### Searching crystals of space group Pm for a given mean nearest-neighbour distance

This search goes through 11 crystals of space group Pm for a mean nearest-neighbour distance of 2.0240 Å, within 0.0200 Å. PBEsol calculations in VASP treat one candidate at a time.

For every candidate the mean atomic mass is known in advance:

| candidate | mean atomic mass (u) |
|---|---|
| CoNiRhRu | 80.4 |
| ZnCd3Se2S2 | 78.1 |
| Al2GaIn2As2P3 | 59.6 |
| Nb2CoCu | 77.1 |
| Ti7PdSi8 | 41.6 |
| ScAlGa4In2As8 | 73.7 |
| Rb2Y2S3O | 57.6 |
| CrCuSO | 40.9 |
| Zn2CdHgS4 | 71.5 |
| Sc2GaInN4 | 41.3 |
| InNi3Cu3Bi | 86.3 |

In earlier results for crystals of space group Pm, mean atomic mass and mean nearest-neighbour distance mostly rise together. A candidate with a higher mean atomic mass is therefore expected to have a larger mean nearest-neighbour distance.

First: InNi3Cu3Bi. Result: 2.5511 Å. Above the target. Ti7PdSi8 has a lower mean atomic mass, 41.6 u, and gives 2.4614 Å. That is too high, so the next candidate has a lower mean atomic mass: CrCuSO, at 40.9 u. It gives 2.0322 Å. This is the crystal that was looked for, so the search ends.